At which strain along [0001] under uniaxial stress does the mean nearest-neighbour distance of Ta2N (CdI2 type) reach 2.1519 Å, within 0.0005 Å? Calculations with PBEsol in VASP 6.6.1 answer this. A run can be set up at -3.6, -2.4, -1.2 and 0 %, but not at any other setting.

A first run at 0 % gives 2.1599 Å. So far the result is too high. It is known that stretching a crystal usually moves its atoms apart. This points to -1.2 % as the next setting, which gives 2.1557 Å. A straight line through the last two runs reaches the target at about -2.3 %. The nearest available setting is -2.4 %, which gives 2.1521 Å. This result is close enough to the target, so no further run is needed.